We sought to identify which of 12 crystals that contain aluminium has a minimum direct gap of 2.232 eV, to within 0.100 eV, by calculating the minimum direct gap of one candidate at a time with LDA in CP2K. Structural relaxation had been performed separately, using PBEsol, before the properties were calculated. The mean atomic mass, which is already known for every candidate, is listed below.

| candidate | mean atomic mass (u) |
|---|---|
| AlGa2AsN4 (Pm) | 37.17 |
| Ga3AlAs4 (R3m) | 66.98 |
| ScAlGa2O6 (P1) | 30.74 |
| YAl2Ga3N6 (P3m1) | 36.34 |
| YSc2AlO6 (P-6m2) | 30.18 |
| Al3InN4 (Cm) | 31.47 |
| Al3InN4 (P3m1) | 31.47 |
| Sc3Al2InN6 (C2/m) | 32.31 |
| Al4Sb3As (Cm) | 68.52 |
| InAlN2 (R3m) | 42.45 |
| AlGaO3 (C2/m) | 28.94 |
| Al2InN3 (Cmc2_1) | 35.13 |

In previous work on crystals that contain aluminium, crystals with a higher mean atomic mass were found for the most part to have a smaller minimum direct gap. This observation informed the order in which candidates were examined.

Sc3Al2InN6 was calculated first, with a minimum direct gap of 0.717 eV. With the result below the target, the search moved to AlGaO3, whose mean atomic mass is lower at 28.94 u, and obtained 3.413 eV. A linear estimate based on the two latest results puts the target near a mean atomic mass of 30.42 u. The nearest remaining candidate is YSc2AlO6, with 30.18 u, which yielded 3.278 eV. With the result above the target, the search moved to Al3InN4 (Cm), whose mean atomic mass is higher at 31.47 u, and obtained 2.326 eV. This crystal thus satisfies the target of 2.232 eV and concludes the search.